Finding the thickness of a film with (110) faces at which ZnO (zinc blende) reaches a chosen band gap

Calculations with PBE0@PBE in GPAW are used to find out which thickness of a film with (110) faces brings the band gap of ZnO (zinc blende) to 3.89 eV, to within 0.02 eV. Before these calculations, the crystal structures were relaxed with PBE, which is another method. Calculations can only be carried out at the following settings: 4.9, 6.5, 8.2 and 9.8 Å.

The search starts at 6.5 Å, where the result is 3.71 eV.

This is lower than the target. To see which direction helps, a second run is made at 4.9 Å, with a result of 3.90 eV. This result is close enough to the target of 3.89 eV, and the search stops after two runs.